**Search over the biaxial strain in the (001) plane for a target density of ZnCd3Te4 (Cm)**

The biaxial strain in the (001) plane at which the density of ZnCd3Te4 (Cm) reaches 5.78 g/cm³, within 0.01 g/cm³, is sought by calculations with LDA in SIESTA 5.4.2. No settings other than -3, -1.5, 0, +1.5 and +3 % were considered in the runs.

At 0 %, the first run yields 5.91 g/cm³. So far the value is too high. +1.5 % is tried next, since stretching a crystal usually lowers its density. It gives 5.84 g/cm³. A straight line through the last two runs reaches the target at about +2.8 %. The nearest available setting, +3 %, gives 5.78 g/cm³. The target is thus met within the tolerance after three runs.

The table below gives every run in the order performed.

| strain (%) | density (g/cm³) |
|---|---|
| 0 | 5.91 |
| 1.5 | 5.84 |
| 3 | 5.78 |